Target density of Si2Ge3Sn (P3m1): scan in biaxial strain in the (0001) plane

Calculations with VASP 6.6.1 at the r2SCAN+rVV10 level are used to find the biaxial strain in the (0001) plane at which Si2Ge3Sn (P3m1) has a density of 4.58 g/cm³ ± 0.01 g/cm³. The data set contains runs at -0.5, 0, +0.5 and +1 % and at no other settings.

A first calculation at 0 % gives 4.61 g/cm³. Value so far: too high. Physically, stretching a crystal usually lowers its density. The search therefore moves to +0.5 %, with the result 4.58 g/cm³. That lies within the tolerance, so no further runs are made.